**Selecting a crystal by formation energy from among crystals that contain niobium**

Among 12 crystals that contain niobium, we look for one whose formation energy lies within 0.10 eV/atom of -0.94 eV/atom. The calculations use MACE 0.3.16 at the MACE-MPA-0 level, one candidate at a time.

Each candidate's mean nearest-neighbour distance has already been calculated. The values are summarised in the table below.

```
candidate   structure  mean nearest-neighbour distance (Å)
NbSiAs         P4/nmm                                 2.63
TiNbCo4         F-43m                                 2.51
Nb6InSn          Pm-3                                 2.75
HfTiNb2C4        C2/m                                 2.22
TaNb2N3          Cmmm                                 2.17
Na2TaNbO6          Pm                                 2.05
Ca2NbRuO6        I4/m                                 2.10
Nb2O5            Pmmn                                 1.89
Hf2Ti2NbC5       Imm2                                 2.22
Ti3NbN4        P4/mmm                                 2.11
ZrNbC2           Pmmn                                 2.28
ZrHfNb2O8          P2                                 2.02
```

The search draws on a trend seen in earlier results for crystals that contain niobium, where a larger mean nearest-neighbour distance mostly comes with a higher formation energy.

The search starts with Ti3NbN4. Its formation energy comes out at -1.57 eV/atom.

The result lies below the target. We therefore move to a larger mean nearest-neighbour distance and try ZrNbC2 (2.28 Å), which gives -0.73 eV/atom.

Since the value is too high, HfTiNb2C4 is tried next because of its smaller mean nearest-neighbour distance of 2.22 Å. Its result is -0.77 eV/atom.

As the value exceeds the target, a crystal with a smaller mean nearest-neighbour distance is chosen next. This is TaNb2N3, at 2.17 Å, and the result is -0.93 eV/atom.

This crystal meets the target of -0.94 eV/atom, which concludes the search after four runs.